Finding the biaxial strain in the (0001) plane that gives CdPbTe2 (R-3m) a chosen volume per atom

We want the biaxial strain in the (0001) plane at which CdPbTe2 (R-3m) has a volume per atom of 32.28 Å³, give or take 0.02 Å³, and find it with PBE in CP2K. Any answer must be taken from the settings that can actually be run, which are -0.5, 0, +0.5 and +1 %.

The search begins with a run at +1 %, giving 32.58 Å³. The value so far is too high. Since stretching a crystal usually gives it more volume, the next run moves to 0 %, which gives 32.27 Å³. That is within the tolerance, and the search is complete.